At which strain along [001] under uniaxial stress does the minimum direct gap of AlBAs2 (I2_12_12_1) come to 0.61 eV, within 0.02 eV? We answer this with calculations using PBEsol in CP2K. A relaxation with r2SCAN precedes these calculations and fixes the structures. Runs are possible only at -3, -2, -1 and 0 %, and the search therefore stays within this set.

We begin with a run at 0 %. It gives 0.82 eV.

An extreme setting opens the search, and its result exceeds the target. The remaining candidates therefore all lie on one side. The protocol now runs -2 % and records 0.62 eV. This is close enough to the target of 0.61 eV, and the protocol ends after two runs.